### OsSb2 (Pnnm): adjusting strain along [100] under uniaxial stress to reach a required maximum zone-centre phonon frequency without LO shift

The task is to find the strain along [100] under uniaxial stress at which OsSb2 (Pnnm) has a maximum zone-centre phonon frequency without LO shift of 234 cm⁻¹, to within 1 cm⁻¹. Calculations with PET-OMat-S, run in UPET, are used for this. The setting can take only the values -2, -1, 0, +1 and +2 %, and each run uses one of these.

The first run, at -1 %, gives 228 cm⁻¹.

The value is below the target. Since a single point gives no direction, a second run follows at -2 %. It gives 233 cm⁻¹.

Since this value is within the tolerance, no further run is needed. In total, the search took two runs.